Calculations with HSE06 in the unnamed plane-wave code are run on 11 crystals of space group I4/mmm that contain silicon, one after the other, until one has a density of states near the Fermi level of 0.372 states/eV per atom within 0.007 states/eV per atom. The crystal structures were relaxed beforehand with r2SCAN.

The mean atomic mass of each candidate is already known. It is listed below.

| candidate | mean atomic mass (u) |
|---|---|
| YCu2Si2 | 54.4 |
| HfCu2Si2 | 72.4 |
| Si3Sn | 50.7 |
| ZrCu2Si2 | 54.9 |
| HfCo2Si2 | 70.5 |
| ZrRu2Si2 | 69.9 |
| ZrCo2Si2 | 53.1 |
| ZrNi2Si2 | 53.0 |
| HfRu2Si2 | 87.4 |
| Pt2Si | 139.4 |
| HfNi2Si2 | 70.4 |

The choice is guided by earlier results for crystals of space group I4/mmm that contain silicon. In these, the density of states near the Fermi level is mostly lower where the mean atomic mass is higher.

1. HfNi2Si2 is calculated first. The density of states near the Fermi level is 0.345 states/eV per atom.
2. To bring the value up, a crystal with a lower mean atomic mass is chosen. This is ZrCu2Si2 (54.9 u), which gives 0.204 states/eV per atom.
3. The result for ZrCu2Si2 moved away from the target, against the rule of thumb. The mean atomic mass is not all that counts. The search continues. To bring the value up, a crystal with a lower mean atomic mass is chosen. This is Si3Sn (50.7 u), which gives 0.434 states/eV per atom.
4. This is too high. A crystal with a higher mean atomic mass is next: YCu2Si2, with 54.4 u. It gives 0.187 states/eV per atom.
5. The result falls short of the target. We move to ZrNi2Si2, with a lower mean atomic mass of 53.0 u, and get 0.370 states/eV per atom.

This crystal is the one that was looked for.